The question for GeO2 (rutile) is at which share of Ge replaced by Si its lattice parameter a reaches 4.363 Å, within 0.010 Å. We answer it with PBEsol calculations in VASP. Runs exist for 0, 25, 50, 75 and 100 % and for no other settings, so the question has to be answered on this grid.

We start at 75 % and obtain 4.253 Å. This value lies below the target. One run alone does not tell us in which direction to go, so we try 50 % next and obtain 4.311 Å.

A straight line through the last two runs reaches the target at about 28 %. The nearest setting available is 25 %, which gives 4.368 Å. Since this lies within the tolerance, no further runs are needed. In total the search took three runs.